Among 9 crystals that contain phosphorus, we look for one with a band gap of 2.19 eV within 0.07 eV, calculating candidates one at a time with PBE0 in VASP. Structural relaxation was carried out beforehand with PBEsol. The mean atomic mass of each candidate is already known:

```
candidate   structure  mean atomic mass (u)
AlBPN            P3m1                    21
In6SbAs2P3       P3m1                    88
In7SbAs2P4         Cm                    86
AlGa3In2P6       P3m1                    54
In3SbAsP         P3m1                    95
InBPN            P3m1                    43
Al4SbAs2P        Amm2                    51
GaBPN            P3m1                    31
Al4BiSbP2        Pmm2                    63
```

The choice uses the trend found earlier for crystals that contain phosphorus: a higher mean atomic mass mostly comes with a smaller band gap.

The search begins with Al4BiSbP2, with a band gap of 1.43 eV. A lower mean atomic mass should raise the result, so InBPN (43 u) is calculated next, giving 1.41 eV. The result for InBPN moved away from the target, against the rule of thumb, so the mean atomic mass is not all that counts. The search continues. Being too low, the result calls for a lower mean atomic mass. AlBPN, with 21 u, gives 2.75 eV. Linearly, the last two results point to a mean atomic mass of about 30 u. Among the remaining candidates, GaBPN (31 u) is closest. It gives 2.16 eV. This is the crystal sought, and the search ends.